Target: a formation energy of −2.499 eV/atom, within 0.100 eV/atom. Candidates: 12 crystals that contain germanium. Method: SevenNet-l3i5 in SevenNet, one calculation per candidate. Each candidate's mean nearest-neighbour distance is available from earlier work, summarised here:

| candidate | mean nearest-neighbour distance (Å) |
|---|---|
| In4Si2GeSnO14 (Cm) | 1.81 |
| Ni2SiGe (Pmm2) | 2.33 |
| Cd2AuPtGe2 (R-3m) | 2.71 |
| Ni8SiGe3 (P-6m2) | 2.37 |
| PdGe (Pnma) | 2.51 |
| Si2Ge2SnC (Imm2) | 2.11 |
| Nb2V2SiGe (P4mm) | 2.58 |
| Ba2HfGeO6 (P4/mmm) | 2.17 |
| Ge7Sn (Pmm2) | 2.52 |
| Na2GeO3 (Cmc2_1) | 1.95 |
| HfGeO3 (cubic perovskite) | 2.21 |
| Si3GeO8 (P321) | 1.63 |

In earlier results for crystals that contain germanium, a higher formation energy mostly came with a larger mean nearest-neighbour distance, so the mean nearest-neighbour distance serves as a guide.

The search opens with Na2GeO3, and the result is −1.800 eV/atom. Above target. Next is In4Si2GeSnO14, chosen for its smaller mean nearest-neighbour distance (1.81 Å), and it gives −1.890 eV/atom. Too high, so the next pick has a smaller mean nearest-neighbour distance. That is Si3GeO8, at 1.63 Å, and it comes out at −2.488 eV/atom. This crystal fits the target, and the search ends here.